I wanted to know at which biaxial strain in the (0001) plane the mean nearest-neighbour distance of Al4C3 (R-3m) reaches 1.9732 Å, within 0.0020 Å. I answered this with calculations using r2SCAN in VASP 6.6.1. I can only run the calculation at the following settings: -1.5, 0, +1.5 and +3 %.

My first run was at 0 %, and the result is 1.9610 Å. The current value is too low. From physics, stretching a crystal usually moves its atoms apart. The next setting is therefore +3 %, and there the value is 1.9826 Å. The linear estimate from the last two runs is about +1.7 %. I used +1.5 %, the nearest setting available, and it gives 1.9719 Å. With this result the search is finished, after three runs in total.